Target: a static permittivity of 13.6 for LiF (rock salt), within 0.1. Setting varied: biaxial strain in the (001) plane. Each run is calculated with RPBE+D3 in VASP. Calculations can be performed at -0.5, 0, +0.5 and +1 % only.

The initial run is made at 0 % and gives 12.3. This is too low, and one run does not show which way to go. A second run at −0.5 % gives 12.0. Since the last step led away from the target, the next run goes to the other side, at +0.5 %, and yields 12.8. The direction was right, the step too small. Continuing to +1 % gives 13.6. The search ends at +1 %, where the result of 13.6 is within the tolerance.

All runs from the steps above are collected in the following table in chronological order.

```
strain (%)  static relative permittivity
0                                   12.3
−0.5                                12.0
0.5                                 12.8
1                                   13.6
```